### Screening crystals that contain germanium for a given band gap

The aim is to find, among 13 crystals that contain germanium, one with a band gap of 4.911 eV, to within 0.200 eV. Candidates are calculated one after another with r2SCAN, using VASP. Before these calculations, the structures had been relaxed with LDA. The mean atomic mass of each candidate is already known and is listed below.

```
candidate	structure	mean atomic mass (u)
SiGe4	C2/m	64
Sc2GeTe2S2	I-4m2	69
GeSeS	Cc	61
HfSiGeSnO8	I-4m2	44
SiGeO4	Cmmm	27
ZrTiGe2	Amm2	71
YNbSiGeS8	I-4m2	45
GeSn	R-3m	96
GeSn	wurtzite	96
Mg2TiGeO6	R3	27
MgGe2O4	Imma	33
Si5GeN8	Pm	23
MnPdGe	P-62m	78
```

In previous results for crystals that contain germanium, the band gap is mostly smaller when the mean atomic mass is higher. That trend guides which candidate to try.

For Sc2GeTe2S2, the first candidate, the result is 0.221 eV. Too low, so a lower mean atomic mass is wanted next. Si5GeN8, with 23 u, gives 4.816 eV. The result is within the tolerance. This is the crystal we were searching for.